I went looking among 8 crystals that contain selenium for one with an effective hole mass of 0.325 mₑ (tolerance 0.060 mₑ), running the unnamed code with HSE06+D3(BJ) on one candidate after another.

I already had the minimum direct gap of every candidate from previous calculations, listed below.

```
candidate   structure  minimum direct gap (eV)
PH2SeC8F3         P-1                      2.2
H3Se2C4NO         P-1                      1.4
Hf3SeS5            R3                      2.2
Sn3SeS5            R3                      2.2
GaInSeS2       Cmc2_1                      2.6
SeC2S2N2         Pnma                      3.6
La2SeCl2F2       R-3m                      3.7
Zn2SiGeSe6         R3                      1.1
```

From what we already know about crystals that contain selenium, a larger effective hole mass usually comes with a larger minimum direct gap. That guided the next pick.

1. I began with SeC2S2N2 and found an effective hole mass of 2.114 mₑ.
2. Too high. Next I took H3Se2C4NO, whose minimum direct gap is smaller (1.4 eV), and got 0.530 mₑ.
3. From a linear estimate based on the last two results, the target should be near a minimum direct gap of 1.1 eV. The closest remaining candidate is Zn2SiGeSe6, at 1.1 eV, which gave 0.345 mₑ.

So this one fits, and I did not need to look further.